The aim is to find, among 11 crystals of three elements, one whose band gap is 1.411 eV within 0.060 eV. Candidates are done one at a time, with PBE+rVV10L in VASP. The structures were relaxed with rVV10 before these calculations. The mean atomic mass of each candidate is already known:

| candidate | mean atomic mass (u) |
|---|---|
| GeSnTe2 (Pmc2_1) | 112 |
| ZnSn3O4 (P4mm) | 61 |
| WMo3O12 (Pm) | 41 |
| SnPbO2 (Cmc2_1) | 89 |
| WMo3Te8 (Pmm2) | 124 |
| PbSeO3 (P2_1/m) | 67 |
| PtSn3S8 (P-3m1) | 67 |
| ReAsBr (P-6m2) | 114 |
| Hf3MoS8 (P-3m1) | 74 |
| GeSnS2 (Pmc2_1) | 64 |
| Ge2SeS (Pmc2_1) | 64 |

Earlier results on crystals of three elements give a trend. Where the mean atomic mass is higher, the band gap is mostly smaller. The choice of candidate follows it.

First comes GeSnS2, with a band gap of 0.993 eV.

This is below the target. A candidate with a lower mean atomic mass is needed, and WMo3O12 (41 u) is chosen. It gives 1.424 eV.

This crystal matches the target. The search ends after two runs.